**Crystals that contain mercury: screening by maximum atomic spin moment**

Among 9 crystals that contain mercury, the one with a maximum atomic spin moment of 3.57 μB, within 0.20 μB, is sought. Candidates are calculated one after another with PBE+U, using VASP. The candidates and their volumes per atom, taken from earlier calculations, are as follows.

```
candidate           volume per atom (Å³)
VCoHgO4 (Cmcm)                      13.0
Mn4Co3HgO12 (Im-3)                  10.3
Gd3Hg4Ge (I4/mcm)                   25.4
MnHg3OF6 (P6_3mc)                   14.7
Fe2HgAs4O14 (P-1)                   14.2
InNiHgO4 (Imma)                     13.3
Ba2FeHg2F10 (C2/m)                  16.1
Eu4LuHg24 (I-43m)                   27.0
Fe6HgO8 (Fm-3m)                     14.8
```

Earlier results for crystals that contain mercury show that a larger volume per atom mostly goes with a larger maximum atomic spin moment. This tendency guided the choice of candidates. For the first candidate, VCoHgO4, the maximum atomic spin moment comes out as 2.74 μB. This result is too low, so a crystal with a larger volume per atom is taken next: Ba2FeHg2F10, with 16.1 Å³. It gives 3.78 μB. The straight line through the two latest results indicates a volume per atom of about 15.5 Å³. Among those left, Fe6HgO8, at 14.8 Å³, is nearest. It yields 3.62 μB. This crystal is therefore the one sought.